Calculations with PBEsol in VASP are used to find, among 12 crystals of space group Immm, one whose formation energy equals −1.9144 eV/atom within 0.0900 eV/atom. One candidate is calculated at a time. For reference, the mean nearest-neighbour distances of the candidates, taken from earlier calculations, are as follows.

<table>
<tr><th>candidate</th><th>mean nearest-neighbour distance (Å)</th></tr>
<tr><td>Pb3Se2S</td><td>2.991</td></tr>
<tr><td>TiSi3O8</td><td>1.789</td></tr>
<tr><td>Al4InN5</td><td>2.024</td></tr>
<tr><td>ZrGe3O8</td><td>1.913</td></tr>
<tr><td>Ti3SiO8</td><td>1.854</td></tr>
<tr><td>TiNb3O8</td><td>2.001</td></tr>
<tr><td>TiAsTe</td><td>2.688</td></tr>
<tr><td>MgCd2S3</td><td>2.646</td></tr>
<tr><td>Sc2AlSi2</td><td>2.564</td></tr>
<tr><td>HfTi2N3</td><td>2.126</td></tr>
<tr><td>Zr3SiO8</td><td>1.916</td></tr>
<tr><td>Y3SeS2</td><td>2.725</td></tr>
</table>

The choice of candidate is guided by earlier results for crystals of space group Immm: where the mean nearest-neighbour distance is larger, the formation energy is mostly higher as well.

1. TiSi3O8 is taken first. Its formation energy comes out as −2.8362 eV/atom.
2. Since the result is below target, HfTi2N3 is chosen for its larger mean nearest-neighbour distance of 2.126 Å. It gives −1.9416 eV/atom.

This crystal is the one that was sought, and the search ends here.